We search 8 crystals of space group Imma for a minimum direct gap of 2.2 eV, with a tolerance of 0.1 eV. Candidates are calculated one by one using PBE in SIESTA. The geometries used here come from earlier relaxations with PBEsol.

Below, the candidates are listed with their known mean atomic mass.

```
candidate   mean atomic mass (u)
MgGa2O4                       33
Mg2ZrO4                       29
LaAlO3                        43
BaZrPb2Se7                   109
MgZnSiO4                      26
BaZrPb2O7                     69
ZnCdSb2O7                     48
ScAl2InN4                     34
```

Earlier results for crystals of space group Imma show that those with a higher mean atomic mass mostly have a smaller minimum direct gap. This guides the choice of the next candidate.

The first candidate is BaZrPb2O7. Its minimum direct gap comes out as 0.6 eV. We need a higher value and therefore a lower mean atomic mass. The next candidate, LaAlO3 (43 u), yields 3.9 eV. Drawing a straight line through the last two results gives a mean atomic mass of about 56 u for the target. Next, then, is ZnCdSb2O7 (48 u), with 0.7 eV. The earlier results narrow the wanted mean atomic mass to the range from 43 u to 48 u. None of the candidates not yet computed lies inside it, so the search stops here. The result closest to 2.2 eV was that of ZnCdSb2O7, 0.7 eV.